### Volume per atom of crystals that contain niobium: selection of a candidate

The aim is to find which of 13 crystals that contain niobium has a volume per atom of 27.131 Å³, within 0.400 Å³. The volume per atom is calculated for one candidate at a time with MACE-MPA-0 in MACE 0.3.16.

The mean atomic mass of each candidate is already known and is listed below.

| candidate | mean atomic mass (u) |
|---|---|
| Nb6CN2 (P-31m) | 66 |
| ZrTiNbN3 (P3m1) | 46 |
| NbGaO4 (P2_1/c) | 38 |
| Nb8N5 (P4/mmm) | 63 |
| TaNbSe5 (Pmm2) | 96 |
| TaNbGa2O8 (P2) | 45 |
| TiNbSi2Ge2 (C2) | 57 |
| TaNb2WC4 (Pmm2) | 75 |
| ZrHfNb2O8 (I-42m) | 49 |
| Ta2NbGe6 (C222) | 99 |
| NbCu3S4 (P-43m) | 51 |
| Ba4Hf3NbO12 (Im-3m) | 68 |
| NbCoPtSi2 (I-4m2) | 81 |

Earlier results for crystals that contain niobium show that those with a higher mean atomic mass mostly have a larger volume per atom. This was used to guide the choice.

For the first candidate, TaNbGa2O8, the result is 11.050 Å³.

The value is under the target. Next is TaNbSe5, whose mean atomic mass is higher, at 96 u. The result is 26.874 Å³.

This crystal is therefore the one that was looked for.